Searching crystals with the cubic perovskite structure for a target minimum direct gap

Calculations with WC in FLEUR are run on one candidate at a time to find which of 12 crystals with the cubic perovskite structure has a minimum direct gap of 2.59 eV, within 0.05 eV. The geometries come from an earlier relaxation with PBEsol and were kept as they were for the present calculations.

Each candidate's mean atomic mass was already known, and these values are collected below.

```
candidate,mean atomic mass (u)
CaZrO3,35.9
MgSnO3,38.2
KPbBr3,97.2
RbSnF3,52.2
LiSrH3,19.5
SrSnO3,50.9
KPbCl3,70.5
CaSnO3,41.4
KCdCl3,51.6
NaCdCl3,48.4
TlPbBr3,130.3
BaSnO3,60.8
```

Since earlier results for crystals with the cubic perovskite structure show that those with a higher mean atomic mass mostly have a smaller minimum direct gap, the mean atomic mass served as a guide in choosing the next candidate. A first calculation, for KPbBr3, returns 1.43 eV. That result is too low, so the next candidate is a crystal with a lower mean atomic mass: NaCdCl3, whose mean atomic mass is 48.4 u. It gives 2.62 eV. With this the search ended, since this crystal meets the target of 2.59 eV, after two runs in total.